A search among crystals of space group Pm for a crystal with a given band gap

The question is which of 13 crystals of space group Pm has a band gap of 0.951 eV, within 0.100 eV. We calculate the band gap for one candidate at a time, with G0W0@PBE in VASP 6.6.1. Structural relaxation was done beforehand, with r2SCAN.

We already know the mean atomic mass of all candidates, as listed here.

```
candidate    mean atomic mass (u)
ZrWO5                       50.72
Al3GaSb3P                   68.37
TaNbO5                      50.55
AlGaIn2N4                   47.80
WSnO5                       54.65
Al2Ga4As3P3                 54.21
Al3GaAs3P                   50.80
MgZn2CdO4                   41.43
ScAlGa2N4                   33.43
YScAlGaN4                   35.82
ScAlGaInAs4                 69.52
ZnGa2SnN4                   47.45
HfTi2SiO8                   35.86
```

For crystals of space group Pm, earlier results indicate that the band gap is mostly smaller when the mean atomic mass is higher. The next candidate is chosen with this in mind.

We begin with YScAlGaN4. Result: 2.752 eV.

That is too high, so a crystal with a higher mean atomic mass is next: WSnO5, with a mean atomic mass of 54.65 u. It gives 1.641 eV.

The last two results, on a straight line, point to a mean atomic mass of roughly 66.34 u. Among those left, Al3GaSb3P is closest (68.37 u). Result: 1.013 eV.

The search is complete: this is the crystal we were after, found after three runs.